**Finding the biaxial strain in the (001) plane that gives BaPd2Sb2 (P4/mmm) a chosen mean nearest-neighbour distance**

Our goal: tune the biaxial strain in the (001) plane until the mean nearest-neighbour distance of BaPd2Sb2 (P4/mmm) comes to 2.870 Å, to within 0.003 Å. Each run is an r2SCAN calculation done in VASP 6.6.1. The list of possible settings is short: -2, -1, 0, +1 and +2 %. Nothing outside that list can be run.

We begin at 0 %, which gives 2.897 Å. The result is too high. It helps to recall that stretching a crystal usually moves its atoms apart. Following that, we try -1 %, which gives 2.883 Å.

A straight line through the two most recent points crosses the target at about -1.9 %. Running at the nearest setting, -2 %, gives 2.870 Å. That is within the tolerance, and the search stops after three runs.

For reference, the table collects all of those runs in sequence.

```
strain (%)  mean nearest-neighbour distance (Å)
0                                         2.897
-1                                        2.883
-2                                        2.870
```